**Locating a target band gap within a set of crystals that contain hafnium**

We sought which of 10 crystals that contain hafnium has a band gap of 3.527 eV, within 0.100 eV, calculating the band gap one candidate at a time with LDA in VASP 6.6.1. The geometries were taken from earlier relaxations performed with r2SCAN. Each candidate's mean atomic mass, known in advance, is listed below.

| candidate | structure | mean atomic mass (u) |
|---|---|---|
| HfGeO4 | I4_1/amd | 52.5 |
| Hf3C2 | P6_3/mmc | 111.9 |
| ZrHf2TiN2 | Amm2 | 87.3 |
| Ba2HfTiO6 | Fm-3m | 59.7 |
| Y4Hf3SnO14 | R-3m | 56.1 |
| Hf2InCuO6 | R3 | 63.1 |
| Hf6Ta | I4/mmm | 178.8 |
| ZrHfNb2N4 | Pmm2 | 63.9 |
| Hf6Co3NiSi6 | Cm | 92.2 |
| Hf3Si3N8 | R3 | 52.3 |

For crystals that contain hafnium, earlier results indicate that the band gap is mostly smaller where the mean atomic mass is higher. We use this to guide the choice. Calculated first, HfGeO4 has a band gap of 4.213 eV. The value lies above the target, and the next candidate, ZrHfNb2N4, has a higher mean atomic mass of 63.9 u. It yields 0.000 eV. A linear estimate from the last two results places the target near a mean atomic mass of 54.4 u. The closest remaining candidate is Y4Hf3SnO14, with 56.1 u. It gives 3.491 eV. Since this lies within the tolerance, this crystal is the one that was looked for, and three runs were needed in all.